Calculations with PET-OMAD-S+D3(BJ) in UPET, one candidate at a time, should find which of 9 crystals that contain germanium has a volume per atom of 10.7 Å³ within 0.9 Å³. The table below lists the mean atomic mass of each candidate, which is already known:

| candidate | mean atomic mass (u) |
|---|---|
| SiGe3Se4S4 (P1) | 57.51 |
| Rb2GeSnBr6 (P4/mmm) | 84.17 |
| In4GeBi2Te (I-42m) | 134.68 |
| Zn2SiGeP4 (I-4) | 44.42 |
| Si5GeC6 (Cm) | 23.76 |
| Zn2SiGeSb4 (I-4) | 89.81 |
| MgIn2GeO6 (P-6m2) | 42.26 |
| Si2GeN4 (Pm) | 26.40 |
| Si3GeO8 (C2/m) | 23.74 |

Among crystals that contain germanium, a higher mean atomic mass mostly goes with a larger volume per atom, as earlier results show. The search uses this to choose its candidates.

1. We begin with Zn2SiGeP4 and obtain 18.7 Å³.
2. Since the value is too high, we choose Si3GeO8, with a lower mean atomic mass of 23.74 u. The calculation gives 8.1 Å³.
3. The last two points, on a straight line, place the target near a mean atomic mass of 28.81 u. We choose Si2GeN4, whose mean atomic mass of 26.40 u comes closest, and obtain 10.9 Å³.

This crystal is therefore the one the search looks for.